**Tuning the density of LiZnN (half-Heusler) by biaxial strain in the (111) plane**

The target is a density of 5.30 g/cm³ for LiZnN (half-Heusler), with a tolerance of 0.02 g/cm³. The biaxial strain in the (111) plane is varied between runs, each calculated with PET-OMAD-S+D3(BJ) in UPET. At settings other than -1.5, 0, +1.5 and +3 %, no runs could be done.

The search begins at +1.5 %, where the result is 5.10 g/cm³. It is known that stretching a crystal usually lowers its density. With the current value too low, the search therefore moves to 0 %, where the result is 5.20 g/cm³. By a linear estimate based on the last two runs, the target lies at about −1.5 %. The next run is therefore at −1.5 %, with the result 5.31 g/cm³. At −1.5 % the value is 5.31 g/cm³, which satisfies the target. In all, three runs were required.